Problem: for SnS2 (CdI2 type), which biaxial strain in the (0001) plane brings the mean nearest-neighbour distance to 2.541 Å within 0.001 Å? Each trial is an LDA calculation in CP2K 2026.2. Runs are possible only at -1.5, -1, -0.5 and 0 %.

We begin at 0 % and obtain 2.557 Å.

The value is too high. We know that stretching a crystal usually moves its atoms apart, so -0.5 % is the setting to try, and it yields 2.552 Å.

A straight line through the last two runs reaches the target at about -1.60 %. The nearest available setting is -1.5 %, which gives 2.541 Å.

This is within the tolerance, and the search stops here, after three runs.